My aim is a crystal among 12 crystals of space group Ima2 with an effective electron mass of 0.45 mₑ, give or take 0.03 mₑ. I run PBEsol calculations in VASP for one candidate after another. Earlier calculations already provide the band gap of each candidate. I list these values here.

| candidate | band gap (eV) |
|---|---|
| SiO2 | 5.70 |
| InTlTeSe | 0.32 |
| Al3InSbAs3 | 0.57 |
| Lu2SO2 | 2.20 |
| CO2 | 7.01 |
| GaAlSb2 | 0.35 |
| ZrSnN2 | 1.37 |
| GaBSO2 | 1.57 |
| GeO2 | 3.61 |
| ZrZnN2 | 0.84 |
| GaBSeO2 | 0.85 |
| Cs2SiAsP | 1.11 |

I used a trend from earlier results for crystals of space group Ima2. Those with a larger band gap mostly also have a larger effective electron mass. I started with GaBSO2. Its effective electron mass comes out as 0.36 mₑ. Since the result is too low, I moved to GeO2, whose band gap is larger at 3.61 eV. The result is 0.51 mₑ. From a linear estimate over the last two runs, the band gap should be about 2.79 eV. The closest remaining candidate is Lu2SO2 at 2.20 eV, which gives 0.45 mₑ. This is the crystal I was looking for, so the search ends after three runs.